Selecting one of the crystals of two elements by its density of states near the Fermi level

The aim of this search is a density of states near the Fermi level of 0.45 states/eV per atom within 0.01 states/eV per atom among 9 crystals of two elements. The density of states near the Fermi level of each candidate was calculated individually with HSE03 in VASP 6.6.1. Prior to these calculations, the crystal structures were relaxed with r2SCAN.

The following table lists the mean atomic mass of each candidate, which was known before the search.

```
candidate,mean atomic mass (u)
Cr3Si (Pm-3n),46
Hf2Ge (I4/mcm),143
NbSi2 (I4/mmm),50
AlNi (R-3m),43
PdTe (NiAs type),117
AlNi (CsCl type),43
BP (NiAs type),21
InTe (rock salt),121
BP (WC type),21
```

Among crystals of two elements, a higher mean atomic mass has mostly gone with a higher density of states near the Fermi level in earlier results, and I chose candidates accordingly. Starting with AlNi (R-3m), I obtain 0.27 states/eV per atom. Because this is too low, I picked InTe next, with a higher mean atomic mass (121 u). The calculation yields 0.46 states/eV per atom. With this result, the crystal meets the target value 0.45 states/eV per atom, and no further candidates were needed.